## A target mean nearest-neighbour distance among crystals of space group P4/nbm

Among 8 crystals of space group P4/nbm, a crystal with a mean nearest-neighbour distance of 1.90 Å within 0.02 Å is sought. The mean nearest-neighbour distance is calculated for one candidate at a time, with PET-OMAD-S in UPET.

Each candidate is listed below with its known mean atomic mass.

| candidate | mean atomic mass (u) |
|---|---|
| ZrTiO4 | 33.85 |
| ZrHfO4 | 55.62 |
| PtPb4 | 204.78 |
| BiVO4 | 53.99 |
| VSbO4 | 39.45 |
| HfSnO4 | 60.20 |
| Ta4BC | 124.44 |
| HfTiO4 | 48.39 |

Earlier results for crystals of space group P4/nbm show that those with a higher mean atomic mass mostly have a larger mean nearest-neighbour distance. For crystals of space group P4/nbm, this is used to guide the choice.

1. The mean nearest-neighbour distance of ZrHfO4, taken first, comes out as 2.07 Å.
2. With the result too high, ZrTiO4 is calculated next, as its mean atomic mass of 33.85 u is lower. The value obtained is 1.91 Å.

This crystal is therefore the one sought, and the search ends after two runs.